The question for SrRu2PbO6 (I-42m) is at which biaxial strain in the (001) plane its density reaches 7.809 g/cm³, within 0.009 g/cm³. We answer it with PBE calculations in Quantum ESPRESSO 7.5. We cannot choose the setting freely, because runs are possible only at -0.5, 0, +0.5 and +1 %.

At +1 %, the starting point, the result is 7.783 g/cm³.

Our current result is too low. We know from physics that stretching a crystal usually lowers its density. This points to +0.5 % as the next setting, and the calculation gives 7.826 g/cm³.

No setting meets the tolerance. The target of 7.809 g/cm³ falls between the results for the neighbouring settings +0.5 % and +1 %, and there is no setting between these two to try. Of the two, +0.5 % comes closer, giving 7.826 g/cm³. Interpolating linearly, we would expect the target near +0.70 %.